This search asks which biaxial strain in the (001) plane gives WO2 (P4_2/mnm) an in-plane stress of -7.0 GPa, to within 1.0 GPa. Each step is a PET-OMAD-S calculation in UPET. Only the settings -2.4, -1.2, +1.2 and +2.4 % are available for calculation.

At +2.4 %, the calculation returns 14.2 GPa. So far the result is too high, and physics points the way: more stretching needs more tensile stress. The search therefore tries +1.2 % and obtains 7.0 GPa. A linear estimate from the last two results points to about -1.1 %. We run the closest setting, -1.2 %, and get -6.9 GPa. This one is within the tolerance, and the search finishes.

The following table collects each calculation from the text, in the sequence in which it ran.

<table>
<tr><th>strain (%)</th><th>in-plane stress (GPa)</th></tr>
<tr><td>2.4</td><td>14.2</td></tr>
<tr><td>1.2</td><td>7.0</td></tr>
<tr><td>-1.2</td><td>-6.9</td></tr>
</table>